## A wanted formation energy within a set of crystals that contain chromium

The task is to find, among 11 crystals that contain chromium, one whose formation energy is -0.390 eV/atom to within 0.040 eV/atom. Each candidate is calculated in turn with LDA in VASP. For each candidate, the mean nearest-neighbour distance is known from previous calculations. We list these values first.

```json
[
  {"candidate": "Cr3Fe2", "structure": "C2/m", "mean nearest-neighbour distance (Å)": 2.364},
  {"candidate": "CrWO6", "structure": "P4mm", "mean nearest-neighbour distance (Å)": 1.722},
  {"candidate": "CrWSiN", "structure": "Pmm2", "mean nearest-neighbour distance (Å)": 2.132},
  {"candidate": "NbCrMo2N4", "structure": "P-3m1", "mean nearest-neighbour distance (Å)": 2.105},
  {"candidate": "CrAg3ClO4", "structure": "P4/nmm", "mean nearest-neighbour distance (Å)": 1.985},
  {"candidate": "TiCrRu2N2", "structure": "P4mm", "mean nearest-neighbour distance (Å)": 1.967},
  {"candidate": "Cr2Se3", "structure": "R-3", "mean nearest-neighbour distance (Å)": 2.451},
  {"candidate": "Cr2AlC", "structure": "P6_3/mmc", "mean nearest-neighbour distance (Å)": 2.102},
  {"candidate": "CrNi4", "structure": "I4/m", "mean nearest-neighbour distance (Å)": 2.409},
  {"candidate": "NbCrN2", "structure": "R-3m", "mean nearest-neighbour distance (Å)": 2.069},
  {"candidate": "TaNbCr2Al2C2", "structure": "P3m1", "mean nearest-neighbour distance (Å)": 2.171}
]
```

Earlier results for crystals that contain chromium suggest a trend: a larger mean nearest-neighbour distance usually comes with a higher formation energy. The choice of candidates follows this trend.

1. Our first calculation is for CrAg3ClO4, with a result of -1.104 eV/atom.
2. That is too low, so we turn to a crystal with a larger mean nearest-neighbour distance: TaNbCr2Al2C2, with 2.171 Å. It gives -0.348 eV/atom.
3. A straight line through the last two results puts the target at a mean nearest-neighbour distance of about 2.161 Å. Of the candidates left, CrWSiN comes nearest, with 2.132 Å, and it gives -0.393 eV/atom.

This crystal is the one we were looking for, since its result lies within the tolerance of the target.